The question here is which of 9 crystals of three elements reaches a minimum direct gap of 3.250 eV, within 0.100 eV. Candidates are calculated one after the other with rSCAN, using GPAW 26.7.0. The calculations use structures that had first been relaxed with r2SCAN. The table below lists the mean atomic mass of each candidate, which was known before the search began.

| candidate | structure | mean atomic mass (u) |
|---|---|---|
| Pb3Se2S | P-3m1 | 135 |
| Sc3InO6 | Pm | 35 |
| TaNbO5 | Pmc2_1 | 51 |
| YScO3 | P3m1 | 36 |
| RbKSe3 | Cmc2_1 | 72 |
| Ga5As2P3 | C2 | 59 |
| WSnO5 | Pm | 55 |
| ZrSi3O8 | Fmm2 | 25 |
| Rb2Ni3S4 | Fmmm | 53 |

Within crystals of three elements, previous results show an opposite trend between the two properties: as the mean atomic mass increases, the minimum direct gap mostly decreases. The next candidate is chosen with this in mind.

For the first candidate, YScO3, the calculation gives 4.476 eV. Too high, so the next choice is Ga5As2P3, whose mean atomic mass is higher (59 u). The result is 1.810 eV. Drawing a straight line through the last two points gives a mean atomic mass of roughly 47 u for the target, and the nearest remaining candidate, TaNbO5 (51 u), yields 3.167 eV. This crystal meets the target of 3.250 eV, which ends the search.